Which of the crystals of three elements has the wanted formation energy

The task is to find which of 12 crystals of three elements has a formation energy of -1.671 eV/atom, within 0.080 eV/atom. We calculate the formation energy for one candidate at a time with r2SCAN in VASP.

Here are the mean nearest-neighbour distances of the candidates, all from earlier calculations.

```
candidate           mean nearest-neighbour distance (Å)
Cd2SiO4 (I4/mmm)                                  1.933
Ta2Al5Ag (P4/mmm)                                 2.751
MgGaAu2 (P6_3/mmc)                                2.707
ZnNi2C (Heusler)                                  2.342
Zr3Ge3N8 (R-3m)                                   1.983
Hf3Nb2N5 (C2/m)                                   2.204
Al7Ni5Pt2 (P2/m)                                  2.495
GaAuTe2 (P-3m1)                                   2.913
Ga4Sb3As (P-43m)                                  2.561
Ge2SnO6 (C222)                                    1.753
MgZn2O3 (Cm)                                      1.969
Ba2In2O5 (Ima2)                                   2.218
```

For crystals of three elements, earlier results suggest that the mean nearest-neighbour distance and the formation energy rise together: a larger mean nearest-neighbour distance mostly means a higher formation energy. The choice of candidate follows this rule.

First we calculate Al7Ni5Pt2 and get -0.780 eV/atom. To bring the result down, we choose Hf3Nb2N5, whose mean nearest-neighbour distance of 2.204 Å is smaller. Its result is -1.706 eV/atom. Its value is close enough to -1.671 eV/atom, which makes it the crystal we wanted. The search took two runs.